Tuning the density of TaNbN2 (Pmma) by strain along [010] under uniaxial stress

We searched for the strain along [010] under uniaxial stress that brought the density of TaNbN2 (Pmma) to 11.830 g/cm³, to within 0.006 g/cm³, using r2SCAN calculations in VASP 6.6.1. Only a fixed set of settings was available for the simulations: -1, -0.5, 0, +0.5 and +1 %.

The initial run was made at 0 % and gave 11.770 g/cm³. The value so far was too low. Since stretching a crystal usually lowers its density, the next run used -0.5 %, which gave 11.799 g/cm³. According to a linear estimate from the last two points, the target lay at about -1.03 %. The run at -1 %, the nearest setting, gave 11.827 g/cm³. This result fell within the tolerance, so no further runs were needed. In all, the search took three runs.